Using PBE+U in VASP, we calculate the volume per atom of 13 crystals of space group Amm2 one by one until one reaches 26.2 Å³ within 0.6 Å³.

For guidance, the table gives the mean atomic mass of every candidate, already known.

| candidate | mean atomic mass (u) |
|---|---|
| Gd5Ga2As | 125.1 |
| V3NiO6F2 | 28.8 |
| V7FeO12F4 | 28.4 |
| V5FeO9F3 | 28.4 |
| Gd2Ni8P | 74.1 |
| SrV2PbO6 | 49.3 |
| Ca3LaCr2O8 | 35.1 |
| La3GdCu5As8 | 87.7 |
| GdAlFe | 80.0 |
| Sr3DyMn2O8 | 47.4 |
| KMn4Ag3F12 | 40.5 |
| Eu4Si3GeSn2 | 100.2 |
| Sr6V3FeO14 | 39.9 |

In earlier results for crystals of space group Amm2, the volume per atom is mostly larger where the mean atomic mass is higher. This is used to pick candidates.

1. Starting with V3NiO6F2, we obtain a volume per atom of 10.9 Å³.
2. The result is below the target, so the next candidate has a higher mean atomic mass. Gd5Ga2As, at 125.1 u, gives 26.7 Å³.

This is the crystal that was looked for, and the search ends.